Among 9 crystals of two elements, we looked for a minimum direct gap of 1.60 eV to within 0.05 eV, calculating one candidate at a time with SCAN in GPAW 26.7.0. The crystal structures had been relaxed with rev-vdW-DF2 before these calculations.

We used the known mean atomic mass of the candidates, listed here.

| candidate | structure | mean atomic mass (u) |
|---|---|---|
| SiC | wurtzite | 20.0 |
| PbSe | P6_3/mmc | 143.1 |
| SnO | P4/nmm | 67.4 |
| PtS2 | CdI2 type | 86.4 |
| InBr | Cmcm | 97.4 |
| WSe2 | P6_3/mmc | 113.9 |
| PbSe | Cmcm | 143.1 |
| PbSe | rock salt | 143.1 |
| MoS2 | P6_3/mmc | 53.4 |

Earlier results had shown that, for crystals of two elements, the mean atomic mass and minimum direct gap mostly move in opposite directions, a higher mean atomic mass going with a smaller minimum direct gap. This informed the choice.

The search began with SiC. Its minimum direct gap was 4.45 eV.

Too high. The next candidate, PbSe (P6_3/mmc), had a higher mean atomic mass of 143.1 u and came out at 1.32 eV.

The value was below the target. We moved to a lower mean atomic mass and took WSe2 (113.9 u), which gave 1.57 eV.

The result was within the tolerance, and the search ended with this crystal.